To identify which of 11 films with (10-10) faces had an electron affinity of 3.925 eV within 0.100 eV, the candidates were calculated individually with PBEsol in ABINIT 10.8.3.

For each candidate, the band gap obtained in earlier calculations is listed in the table that follows.

```
candidate           crystal structure                     film  band gap (eV)
TiSiC2(10-10)                  P6_3mc                   11.2 Å          0.535
LiBr(10-10)                  wurtzite                   14.3 Å          4.852
Si(10-10)                    P6_3/mmc         13.3 Å, H-capped          0.575
Al5GaSeC3S2(10-10)                  –  10 Å, Ga at the surface          1.435
Li3N(10-10)                    P6/mmm                   12.5 Å          0.916
Sr2MgH5Br(10-10)                    –   9 Å, Br at the surface          2.022
GaP(10-10)                   wurtzite                   13.3 Å          1.244
LiAuF6(10-10)                     R-3                    5.8 Å          0.695
Sr2MgH6(10-10)                      –    9 Å, H at the surface          1.542
LiAgF2(10-10)                    R-3m                    5.1 Å          1.256
Al5InSeC3S2(10-10)                  –  10 Å, In at the surface          0.905
```

In earlier results for films with (10-10) faces, crystals whose band gap was larger mostly had a smaller electron affinity. Candidates were chosen with this in mind.

1. The first calculation, for Al5GaSeC3S2(10-10), yielded 3.617 eV.
2. As the value fell short of the target, the next candidate was GaP(10-10), whose band gap was smaller at 1.244 eV. The result was 3.965 eV.

This crystal satisfied the requirement of 3.925 eV, and the search closed after two runs.